Finding the pressure at which Rb2GeF6 (P-3m1) reaches a given band gap

The question is at which pressure the band gap of Rb2GeF6 (P-3m1) reaches 7.39 eV, within 0.03 eV. I answered it with r2SCAN calculations in the unnamed code. Settings other than 0, 0.3, 0.7, 1.5, 3, 5, 7.5 and 10 GPa cannot be run.

I started at 0 GPa, which gives 7.25 eV. With the first run at the limit of the range giving a value that was too low, every remaining setting lies on one side of it. Next in line was 0.7 GPa, which gave 7.32 eV. The linear estimate from the last two runs is about 1.40 GPa. The closest setting available is 1.5 GPa, giving 7.39 eV. This lies within the tolerance of the target, which ends the search.